Finding the biaxial strain in the (001) plane at which FeCoB2 (I-4m2) reaches a set mean nearest-neighbour distance

Question: which biaxial strain in the (001) plane gives FeCoB2 (I-4m2) a mean nearest-neighbour distance of 1.9445 Å, within 0.0010 Å? It is answered by runs with MACE-MPA-0 in MACE 0.3.16. Results can be obtained for -2.25, -1.5, -0.75 and 0 %, and for no other settings.

At −2.25 %, the first run gives 1.9270 Å. Known from physics: stretching a crystal usually moves its atoms apart. With the current value too low, the search moves to −1.5 % and obtains 1.9359 Å. By a linear estimate from the last two runs, the target lies near −0.78 %. The closest setting available, −0.75 %, gives 1.9447 Å. That result is close enough to the target of 1.9445 Å, and the search stops after three runs.